### Locating the pressure at which GeSn3O8 (I-42m) attains a prescribed density

Calculations with SevenNet-l3i5 in SevenNet 0.13.0 are used to determine the pressure at which GeSn3O8 (I-42m) attains a density of 7.124 g/cm³, to within 0.040 g/cm³. It should be kept in mind that the available settings are restricted to 0, 5, 10 and 15 GPa, and no calculation can be performed between or beyond them.

The search opens with a run at 5 GPa, which gives 7.021 g/cm³.
It is known that pressure raises the density. With the current value too low, this fixes the side on which the search must continue, and the run with 10 GPa returned 7.208 g/cm³.
Although the results for 5 GPa and 10 GPa, which are neighbours among the available settings, bracket 7.124 g/cm³, neither falls within the tolerance, and the search closes without success. The closer result belongs to 10 GPa, at 7.208 g/cm³, and a linear interpolation places the target at roughly 7.8 GPa.